Search over share of Hg replaced by Cd for the wanted band gap of Zn5Hg3S8 (Pm)

This part of the work searches over share of Hg replaced by Cd for Zn5Hg3S8 (Pm) until its band gap matches 0.91 eV to within 0.04 eV, using LDA calculations in VASP. For now, the set of settings we can run is limited to 0, 33.3, 66.7 and 100 %.

We started at 100 % and got 1.52 eV.

A value that is too high from the very end of the range narrows things down to one side. Our next run therefore used 33.3 %, and it returned 0.89 eV.

This meets the target of 0.91 eV within the tolerance, and the search is finished.

An interpolation between the runs puts the setting for exactly 0.91 eV at about 35.4 %.